The question is at which share of Zn replaced by Cd the band gap of Mg3Zn2O5 (R-3m) reaches 2.329 eV, within 0.050 eV. I answered it with PBE calculations in FLEUR. For this one, runs can be done at 0, 25, 50, 75 and 100 % and nowhere in between.

I started at 0 %, which gives 2.698 eV. Too high on the first try, and that try was already at one end of the range. So the remaining candidates all lie on one side, and the next run uses 25 %, giving 2.333 eV. That is within the tolerance, so the search stops here.